## On the thickness of a film with (11-20) faces needed for a given surface energy in GaAgBrN (R3m)

Calculations with r2SCAN in the unnamed code are used to find at which thickness of a film with (11-20) faces the surface energy of GaAgBrN (R3m) comes to 0.44 J/m², within 0.02 J/m². Runs could be performed at 5, 6.6, 8.3 and 10 Å and at no other settings.

The search begins at 10 Å, which gives 0.27 J/m². With the first run placed at the extreme end of the range and its result too low, the search could only move in one direction. 6.6 Å was therefore tried next, giving 0.45 J/m². This meets the target: at 6.6 Å the value is 0.45 J/m², after two runs in all.